Finding the pressure that gives HfTiMo2 (P2/m) a target density

Which pressure gives HfTiMo2 (P2/m) a density of 10.269 g/cm³, within 0.020 g/cm³? We address this with PBE calculations in CP2K. Calculations are available only at 0, 1.5, 3, 4.5 and 6 GPa.

Our first run uses 1.5 GPa and returns 10.168 g/cm³.
The current result is too low. It is known that pressure raises the density. This points to 4.5 GPa, which yields 10.342 g/cm³.
A linear estimate places the target near 3.2 GPa. The closest available setting is 3 GPa. The run gives 10.257 g/cm³.
This agrees with the target within the tolerance, and the search ends.

All runs are listed below in the order in which they were made.

| pressure (GPa) | density (g/cm³) |
|---|---|
| 1.5 | 10.168 |
| 4.5 | 10.342 |
| 3 | 10.257 |